This section records a search for the pressure at which the lattice parameter a of Li2AuGe (F-43m) equals 6.154 Å to within 0.007 Å. All runs used PBE in GPAW. I can only run the calculation at the following settings: 0, 1.5, 3 and 4.5 GPa.

My first run was at 0 GPa, and the result is 6.254 Å. So far the value is too high. Since pressure usually shortens the lattice parameters, I moved to 1.5 GPa, which gives 6.208 Å.

The linear estimate from the last two runs is about 3.3 GPa. I used 3 GPa, the nearest setting available, and it gives 6.167 Å. Since the step went the right way but stopped short, I continued to 4.5 GPa, which gives 6.130 Å. The search ends here without a match. 3 GPa and 4.5 GPa are neighbours among the available settings, and 6.154 Å lies between their results. Neither result is within the tolerance. Of the two, 3 GPa comes closest with 6.167 Å. A linear interpolation places the target at about 3.5 GPa.